The task is to find the share of As replaced by N that brings the Debye temperature of BAs (zinc blende) to 1469 K, within 100 K. Each run is a calculation with GFN1-xTB in tblite 0.8.0. Only the settings 0, 25, 50, 75 and 100 % can be computed. Values between them are not available.

The search starts at 25 %, which gives 783 K. This is too low. One run does not show which way to go. A second run is therefore made at 50 %. It gives 916 K.

The last step went the right way, but not far enough. The next run is at 100 %, further on. It gives 1835 K. A straight line through the two latest results suggests about 80 %. Since 75 % is the nearest setting, we run there. It gives 1180 K. Neither 75 % nor 100 % gives a result within the tolerance, although the target of 1469 K lies between them. No other setting lies in between. The closest result is 1180 K, from 75 %. A straight line between the two points meets the target near 86 %.